Target: a shortest interatomic distance of 2.564 Å ± 0.001 Å for MoP (CsCl type). Setting varied: pressure. Method: PBEsol, run in the unnamed code. Only the settings -2, -1, 0, 0.3, 0.7, 1.5, 3, 5, 7.5 and 10 GPa are available for runs.

The search starts at 3 GPa, which gives 2.566 Å. 10 GPa is chosen next, because the value is too high and pressure usually brings the atoms closer together. It gives 2.545 Å. The runs at 3 GPa and 10 GPa bracket the target. A run at 7.5 GPa, between them, gives 2.553 Å. A straight line through the last two runs reaches the target at about 4.06 GPa. The nearest available setting is 5 GPa, which gives 2.560 Å. Result: no setting qualifies. The neighbours 3 GPa and 5 GPa bracket 2.564 Å without reaching the tolerance. 3 GPa is nearer, with 2.566 Å. On a straight line between them, 2.564 Å is reached at about 3.67 GPa.